The aim is a mean nearest-neighbour distance of 2.4740 Å for TaInPCl (single layer), within 0.0009 Å, and the biaxial strain in its plane needed for it is determined by calculation (LDA, GPAW). Calculations can be carried out only at the following settings: -1.5, 0, +1.5 and +3 %.

A first run was made at 0 %, giving 2.4803 Å. It is known that stretching a crystal usually moves its atoms apart. As the current value is too high, −1.5 % is chosen for the next run, and a value of 2.4744 Å is obtained. This agrees with the target of 2.4740 Å within the tolerance. The search is therefore completed, after two runs.